Calculations with PBEsol in the unnamed plane-wave code are used to find the biaxial strain in the (001) plane at which the band gap of Ag5PS4I2 (Amm2) comes to 1.039 eV, within 0.010 eV. Only the settings -1, 0, +1 and +2 % are available for runs.

The search starts at 0 %, with a result of 0.960 eV. This is too low. With only one run, the direction is not yet known, so a second run is made at -1 %. It gives 1.040 eV. The result lies within the tolerance, and the search stops here.